### Selecting from films with (11-20) faces by electron affinity

This section searches 15 films with (11-20) faces for an electron affinity of 4.30 eV, with a tolerance of 0.09 eV. We compute the electron affinity of one candidate after another with LDA in Quantum ESPRESSO 7.5. The geometries rest on PBEsol, with which we relax each crystal before the calculations reported here. Previous calculations provide the band gap of all candidates, and the following table summarizes them.

```
candidate               crystal structure                    film  band gap (eV)
Rb3Sr3C3S2O7F3(11-20)                   –   8 Å, S at the surface          2.915
Rb3Sr3Se2C3O7F3(11-20)                  –  8 Å, Se at the surface          2.568
SiGe2(11-20)                         P3m1         7.9 Å, H-capped          1.147
TiSiC2(11-20)                      P6_3mc                   8.1 Å          0.598
Cd2TeS(11-20)                           –  8 Å, Te at the surface          1.731
NaYSO(11-20)                         P3m1                   6.4 Å          2.499
InAlSb2(11-20)                        R3m                   4.5 Å          1.164
NaSbTeSe(11-20)                       R3m                  10.6 Å          0.776
Cd2PCl(11-20)                         R3m                   8.6 Å          0.917
GaIn2As3(11-20)                      P3m1                   8.4 Å          0.845
ScAlMgO4(11-20)                       R3m                   8.1 Å          3.643
Al4GaP5(11-20)                        R3m                   7.7 Å          1.232
CdS(11-20)                              –   8 Å, S at the surface          1.730
SiGe(11-20)                      wurtzite         7.8 Å, H-capped          1.557
LaYO3(11-20)                         P3m1                   7.6 Å          2.912
```

The choice of the next candidate follows a trend seen in earlier results for films with (11-20) faces: a larger band gap mostly comes with a smaller electron affinity.

The search starts with InAlSb2(11-20). Its electron affinity is 4.00 eV.

The value lies below the target. We therefore choose GaIn2As3(11-20), with a smaller band gap of 0.845 eV, and obtain 4.27 eV.

GaIn2As3(11-20) meets the target with 4.27 eV, after two runs.